The aim is the strain along [100] under uniaxial stress giving Ba2TiSnO6 (Amm2) a volume per atom of 13.48 Å³, within 0.01 Å³, found by PBEsol calculations in VASP. Values exist only at 0, +0.8, +1.6 and +2.4 %, with no intermediate settings.

Run one, at 0 %, gives 13.44 Å³. It is known that stretching a crystal usually gives it more volume. As the value obtained so far is too low, +0.8 % is chosen next and yields 13.48 Å³. This meets the target within the tolerance and concludes the search.